At which pressure does the mean nearest-neighbour distance of ZrAl2PbO6 (I-42m) reach 1.968 Å, within 0.003 Å? This is answered with PBEsol calculations in Quantum ESPRESSO 7.5. Runs are available only at 0, 5, 10, 15 and 20 GPa.

The first run, at 0 GPa, gives 1.995 Å. The last result was too high. Given that pressure usually brings the atoms closer together, 5 GPa is chosen next. It yields 1.981 Å. The last two runs, joined by a straight line, put the target near 9.6 GPa. The run at 10 GPa, the closest setting available, gives 1.968 Å. This is within tolerance. The search ends.